The candidates are 12 crystals of four elements. The goal is a band gap of 2.870 eV, within 0.100 eV. We calculate the band gap of one candidate after another, with PBE in the unnamed plane-wave code.

Earlier calculations provide the formation energy. The table shows it for each candidate.

```
candidate,formation energy (eV/atom)
KAgPdBr4 (Pmmm),-0.769
Na4Zn2CS2 (P4/mmm),-0.028
LuCuSeS (I4_1md),-1.103
TaAlSn2O6 (P4/mmm),-2.105
SiGe3Sn6Pb2 (C2),0.124
Si3Sn2Pb2C3 (R3m),0.647
NaCaAsO4 (Pnma),-2.104
Cs4NbBiI12 (R-3m),-1.104
Zr3VRu3Si2 (P-62m),-0.720
MgZn3Sn2O8 (Pm),-1.648
TaGeSnC (Pmm2),0.549
Sr2TiSnO6 (I4/m),-2.659
```

Earlier results for crystals of four elements show that a higher formation energy mostly goes with a smaller band gap. We use this to choose. We begin with Na4Zn2CS2 and get 0.000 eV. The result is below the target. We pick a crystal with a lower formation energy. This is Sr2TiSnO6, at −2.659 eV/atom. It gives 2.867 eV. This crystal fits. The search stops here.